The volume per atom of Al2GaN3 (Cm) is to be brought to 11.010 Å³, within 0.020 Å³, by choosing the biaxial strain in the (010) plane. Each run is a PET-OMAD-S calculation in UPET 0.3.1. Restrict the search to -1.5, -0.75, 0, +0.75 and +1.5 %, since these are the only settings at which runs can be carried out.

The first run, at 0 %, gives 10.772 Å³. At present the value is too low. It is known that stretching a crystal usually gives it more volume, so the search moves to +0.75 %. This gives 10.882 Å³. A straight line through the last two runs reaches the target at about +1.62 %. The nearest available setting is +1.5 %, which gives 10.996 Å³. That is close enough to the target, so we stop here.